# Setting the lattice parameter a of CdO (rock salt) by variation of share of Cd replaced by Cr

Using AM05 in SIESTA, runs on CdO (rock salt) are made at several values of share of Cd replaced by Cr until the lattice parameter a comes to 4.6473 Å, within 0.0030 Å. Calculations could be carried out only at the following settings: 0, 6.25, 12.5 and 25 %.

A first calculation was made at 25 %. It gave 4.6189 Å. Because the first run was made at the extreme setting and its result was too low, the search can proceed in one direction only. The run at 6.25 % followed and gave 4.6659 Å.

The last two results, joined by a straight line, indicate roughly 13.7 %. At 12.5 %, the closest setting, the result was 4.6477 Å. The target is thus met within the tolerance, and the search concludes.